Mean nearest-neighbour distance of GeIBr (single layer) as a function of biaxial strain in its plane

The runs below seek the biaxial strain in its plane at which GeIBr (single layer) has a mean nearest-neighbour distance of 2.9052 Å, within 0.0007 Å. All of them were carried out with r2SCAN in GPAW. The settings available for runs are 0, +0.5, +1 and +1.5 %, and each run uses exactly one of them.

The initial run is made at 0 % and gives 2.8916 Å. The value so far was too low, and since stretching a crystal usually moves its atoms apart, the search moved to +0.5 %, which gave 2.8961 Å. A linear estimate from the last two runs places the target near +1.51 %, so the next run is made at the nearest available setting, +1.5 %. It yields 2.9053 Å. This is within the tolerance of the target, so the search ended here after three runs.